The task was to find the pressure that brought the lattice parameter c of Al5CoNi2Ru (Pmm2) to 7.881 Å, within 0.007 Å. Each run was a PBEsol calculation done in VASP. We restricted ourselves to 0, 4, 8 and 16 GPa, because no calculations could be carried out at any other setting.

The first run, at 0 GPa, gave 7.929 Å.

At this point the value was too high. We knew that pressure usually shortens the lattice parameters, so we chose 4 GPa as the next setting, on the side that this pointed to. It gave 7.883 Å. That result fell within the tolerance of the target, and we ended the search after two runs.